**Finding the thickness of a film with (100) faces that gives MoP2 (C2/m) a chosen mean nearest-neighbour distance**

The aim is to find the thickness of a film with (100) faces at which MoP2 (C2/m) has a mean nearest-neighbour distance of 2.391 Å, within 0.001 Å. The runs were made with PBEsol in Quantum ESPRESSO. For this question the available settings are 3.7, 7.4, 11.1 and 14.7 Å. No other values can be computed.

The result of the first run, at 3.7 Å, is 2.419 Å. The search began at the edge of the available settings, where the result came out too high. This leaves one direction open, and the run with 7.4 Å gives 2.400 Å. The last step went the right way but not far enough, so the next run is at 11.1 Å, further on. It gives 2.394 Å. Moving on in the same direction, the next run at 14.7 Å gives 2.391 Å. The result lies within the tolerance, and the search stops here.